## Searching among crystals that contain germanium for a crystal with a target band gap

This experiment searches 10 crystals that contain germanium for a band gap of 3.85 eV, allowing 0.10 eV either way. Each candidate is calculated separately with PBE+D3(BJ), using VASP. The structures used here had been relaxed beforehand with a different method, PBE. The table gives the known mean atomic mass of all candidates.

```
candidate   structure  mean atomic mass (u)
CaBe2Ge2       P4/nmm                    41
SiGeO4           P2_1                    27
Mg2Ge2As3P         C2                    56
NaAlGe         P4/nmm                    41
Zn4Si3GeN8         P1                    33
Zn5Ge             R32                    67
Si2GeC           P3m1                    35
Si2Ge3Sn5          Cm                    87
K4GeCS6         P-62m                    36
Ag4GeCS6           Cm                    59
```

Among crystals that contain germanium, a higher mean atomic mass has mostly gone together with a smaller band gap in earlier results. The search uses this as a guide.

K4GeCS6 is calculated first, and its band gap is 1.57 eV. The value is too low, so the search turns to a lower mean atomic mass: SiGeO4, at 27 u, gives 3.83 eV. This crystal is the one that was looked for, so the search ends here.